### Finding the thickness of a film with (11-20) faces that gives YH2Cl (P6/mmm) the wanted ionisation energy

Calculations with SIESTA at the LDA level are employed to determine the thickness of a film with (11-20) faces at which the ionisation energy of YH2Cl (P6/mmm) equals 4.80 eV within 0.07 eV. Structural relaxation preceded the calculations and was performed with r2SCAN. Only the settings 3.8, 7.6, 11.4 and 15.2 Å are accessible to the calculations, which restricts the comparison to these points.

The opening run is made at 3.8 Å and returns 6.03 eV. A value that is too high at the very end of the range leaves only the settings on one side to be tried, and the search accordingly moved to 11.4 Å, where the result was 4.82 eV. This value is within the tolerance of the target, so no further runs were needed, and the search was complete after two runs.